Calculations with MACE-MPA-0 in MACE were made to find at which biaxial strain in the (001) plane the in-plane stress of PdRuGe2 (P2_1) would come to -4.444 GPa, with a tolerance of 0.400 GPa. Only the settings -2.4, -1.2, +1.2 and +2.4 % were open to calculation.

Starting at +2.4 %, the calculation gave 3.778 GPa. So far the result had been too high. It is known that more stretching needs more tensile stress. The search therefore moved to -1.2 %, and this gave -2.239 GPa. By a linear estimate through the last two points, the target lay at about -2.5 %. At -2.4 %, the nearest setting that could be used, the result was -4.615 GPa. The result was therefore close enough to the target of -4.444 GPa, and no further runs were made.